This search concerns In4As3P (P-43m): which strain along [111] under uniaxial stress brings its mean nearest-neighbour distance to 2.594 Å, within 0.001 Å? Each run is a calculation with PET-OMAD-S in UPET. Only the settings -0.8, 0, +0.8 and +1.6 % are available for runs.

The search begins at 0 %, with a result of 2.591 Å. The value obtained is too low. Physically, stretching a crystal usually moves its atoms apart. The search accordingly proceeds to +1.6 %, with a result of 2.597 Å. By a linear estimate from the last two runs, the target lies near +0.80 %. The closest available setting, +0.8 %, gives 2.594 Å. The result lies within the tolerance of the target value, so the search is complete after three runs.